**Finding the pressure that gives Si2GeO6 (C222) its wanted minimum direct gap**

Calculations with PBE in GPAW tell us at which pressure the minimum direct gap of Si2GeO6 (C222) equals 4.36 eV within 0.01 eV. The available runs use 0, 3, 6 and 12 GPa, and nothing lies in between.

The first run, at 6 GPa, gives 4.59 eV. The value is too high, but one run cannot tell us the direction. So we try 0 GPa and obtain 4.36 eV. With this value inside the tolerance, no further run is needed.